## Biaxial strain in the (001) plane needed for a given volume per atom in WSiGe2O8 (Immm)

WSiGe2O8 (Immm): the biaxial strain in the (001) plane that gives a volume per atom of 10.13 Å³ within 0.04 Å³ is sought. Each run uses PBE in VASP 6.6.1. Only -2.4, -1.2, 0, +1.2 and +2.4 % are open for calculation.

The starting run, at +2.4 %, yields 10.34 Å³.

As stretching a crystal usually gives it more volume, a value that is too high calls for a step toward 0 %. That run gives 9.94 Å³.

The last two runs put the target at about +1.1 % on a straight line. The closest setting, +1.2 %, gives 10.14 Å³.

That meets the target of 10.13 Å³ within tolerance. Search closed after three runs.

The table below lists every run from this entry in order of execution.

```
strain (%)	volume per atom (Å³)
2.4	10.34
0	9.94
1.2	10.14
```